Finding the share of Hf replaced by Zr that gives HfB2 (P6/mmm) the wanted mean nearest-neighbour distance

At which share of Hf replaced by Zr does the mean nearest-neighbour distance of HfB2 (P6/mmm) reach 2.0369 Å, within 0.0010 Å? Calculations with PET-OMAD-S in UPET are used to find out. Calculations are available only at 0, 33.3, 66.7 and 100 %.

The search begins at 33.3 %, which gives 2.0424 Å. The value is above the target, but the direction of change is not yet known. At 0 %, a second run gives 2.0367 Å.

At 0 %, with 2.0367 Å, the target of 2.0369 Å is met after two runs. An interpolation between the runs places the exact value of 2.0369 Å near 1.2 %.